The question is which of 12 crystals that contain phosphorus has a minimum optical phonon frequency of 26.52 cm⁻¹, within 5.00 cm⁻¹. The minimum optical phonon frequency is calculated for one candidate at a time, with r2SCAN in VASP. For each candidate, earlier calculations provide the volume per atom. The table collects these values.

| candidate | structure | volume per atom (Å³) |
|---|---|---|
| In3AgP2Te2 | P-4m2 | 29.59 |
| Al4AsP3 | Amm2 | 21.05 |
| MoP | I4_1md | 14.46 |
| LuNiP | half-Heusler | 16.54 |
| Al4BiP3 | Amm2 | 22.96 |
| CdSiP2 | I-42d | 21.23 |
| Al2InP2N | Imm2 | 18.26 |
| Al3B2As3P2 | R3m | 18.24 |
| Al2Ga2Sb3P | Pm | 26.88 |
| Al4SbAs2P | P3m1 | 23.79 |
| GaB2PN2 | P3m1 | 9.77 |
| Ga3Sb2P | I-4m2 | 25.77 |

Earlier results for crystals that contain phosphorus show a pattern. Those with a larger volume per atom mostly have a lower minimum optical phonon frequency. This guides our choice among them.

We start with CdSiP2. The calculation gives 69.68 cm⁻¹.

Since the result is too high, the next candidate has a larger volume per atom. It is Ga3Sb2P, whose volume per atom is 25.77 Å³. The calculation gives 54.54 cm⁻¹.

The result is too high. The search moves to a larger volume per atom. The next candidate is In3AgP2Te2, at 29.59 Å³. It yields 25.90 cm⁻¹.

This crystal meets the target within the tolerance. No further candidates are needed.